## Search among crystals of space group Pmm2 that contain phosphorus for a target band gap

Which of 9 crystals of space group Pmm2 that contain phosphorus has a band gap of 1.17 eV, within 0.05 eV? The band gap is calculated one candidate at a time with PBE in VASP 6.6.1.

For each candidate, the mean nearest-neighbour distance from earlier calculations is shown in the table.

| candidate | mean nearest-neighbour distance (Å) |
|---|---|
| MgCdPCl | 2.4964 |
| In4Sb3P | 2.7336 |
| GaInAsP | 2.4858 |
| Al4Sb3P | 2.5486 |
| Al7GaAs4P4 | 2.4169 |
| Ga6AsP5 | 2.3902 |
| Ga4Sb3P | 2.5444 |
| AlIn3Sb2P2 | 2.5878 |
| Al3InAs2P2 | 2.4465 |

Among crystals of space group Pmm2 that contain phosphorus, earlier results link a larger mean nearest-neighbour distance to a smaller band gap in most cases. We use this to choose.

The search begins with Al4Sb3P. The calculated band gap is 0.62 eV.

This is too low. A crystal with a smaller mean nearest-neighbour distance is next: Al3InAs2P2, with 2.4465 Å. It gives 1.19 eV.

This meets the target. Al3InAs2P2 gives 1.19 eV. The search took two runs.